Finding a crystal with a chosen volume per atom among crystals of space group P2/m that contain molybdenum

Among 13 crystals of space group P2/m that contain molybdenum, we are looking for one whose volume per atom is 15.31 Å³, to within 0.30 Å³. Each candidate is calculated in turn with PBEsol in VASP. The mean atomic mass of the candidates is already available and is listed here.

| candidate | mean atomic mass (u) |
|---|---|
| VMoTe4 | 109.55 |
| TaMo3N4 | 65.60 |
| HfCrMo2 | 105.60 |
| VMo3N4 | 49.35 |
| HfW2MoO8 | 64.18 |
| TiNbMo2 | 83.17 |
| TaMo3 | 117.20 |
| TaW2Mo | 161.15 |
| Hf3Mo3CN5 | 75.45 |
| NbMo3N4 | 54.60 |
| HfNb2MoN4 | 64.53 |
| TiMo5 | 87.94 |
| NbCrMo2N4 | 49.10 |

Earlier results show that, for crystals of space group P2/m that contain molybdenum, the volume per atom is mostly larger where the mean atomic mass is higher. This is the rule we use to pick candidates.

First up is HfNb2MoN4. Its volume per atom is 10.64 Å³. The result is below the target. We therefore move to a higher mean atomic mass and try HfCrMo2 (105.60 u), which gives 15.43 Å³. With that, this crystal meets the target of 15.31 Å³, and no further candidates need checking.